# A crystal with the wanted density of states near the Fermi level among crystals that contain mercury

Which of 8 crystals that contain mercury has a density of states near the Fermi level of 0.380 states/eV per atom, to within 0.020 states/eV per atom? I answer it with PBEsol in VASP 6.6.1, one candidate after another. The table below lists the mean nearest-neighbour distance of each candidate from earlier calculations.

```
candidate	structure	mean nearest-neighbour distance (Å)
La2Hg	I4/mmm	3.296
ZrHgSeO2	P4/mmm	2.340
Hg2AsI	R3m	2.675
Hg3Ge3B2C2	P-6m2	2.189
ZrHg3	Cu3Au type	3.090
NaHg2	P6/mmm	3.001
MgHg3	Cu3Au type	3.125
HgBiS2	P3m1	2.576
```

The choice follows a trend from earlier results for crystals that contain mercury: a larger mean nearest-neighbour distance mostly comes with a higher density of states near the Fermi level.

My first calculation is for ZrHg3 and gives 0.844 states/eV per atom. The value is too high. Next is HgBiS2, with a smaller mean nearest-neighbour distance of 2.576 Å, and it gives 0.540 states/eV per atom. From the last two results, a straight line gives about 2.305 Å for the mean nearest-neighbour distance. I take ZrHgSeO2 (2.340 Å), the nearest candidate left, and get 0.306 states/eV per atom. The search stops here. Going by the results and the rule that guides the search, the crystal we want has a mean nearest-neighbour distance from 2.340 Å to 2.576 Å. No remaining candidate falls there, and the nearest value I find is 0.306 states/eV per atom, for ZrHgSeO2.